Problem: find the biaxial strain in the (100) plane at which the minimum direct gap of Cs2Rb2BrCl3 (P4mm) reaches 4.512 eV within 0.006 eV. The minimum direct gap is calculated with PBE in VASP 6.6.1. Only the settings -0.8, 0, +0.8 and +1.6 % can be computed.

The search begins at +0.8 %, where the value obtained is 4.565 eV. The value is above the target. To find which way the setting must move, a second run is made at 0 %, which gives 4.607 eV. A straight line through the last two runs reaches the target at about +1.81 %. The nearest available setting is +1.6 %, which gives 4.511 eV. The result lies within the tolerance, so the search ends here.